Finding the share of In replaced by Ga at which InN (zinc blende) reaches a target Poisson's ratio

The Poisson's ratio of InN (zinc blende) depends on the share of In replaced by Ga. Using SevenNet-l3i5+D3(BJ) in SevenNet 0.13.0, we search for the setting that brings it to 0.340, within 0.003. The setup permits calculations at 0, 25, 50, 75 and 100 %, and no other values can be chosen.

We begin at 100 % and obtain 0.287.

An extreme setting was tried first. Its result falls short of the target, which leaves settings on one side only. Next: 75 %, with 0.299.

The result approached the target but did not reach it. The next run, at 50 %, gives 0.312.

The last step went in the right direction but not far enough, so the next run is made further on, at 25 %. It gives 0.326.

Since the previous step did not go far enough, the search continues at 0 %, with the result 0.342.

This result lies within the tolerance of the target, and the search ends here.

By interpolation, the setting giving exactly 0.340 is about 3.1 %.

The table below lists all runs described above, in the order in which they were carried out.

| share replaced (%) | Poisson's ratio |
|---|---|
| 100 | 0.287 |
| 75 | 0.299 |
| 50 | 0.312 |
| 25 | 0.326 |
| 0 | 0.342 |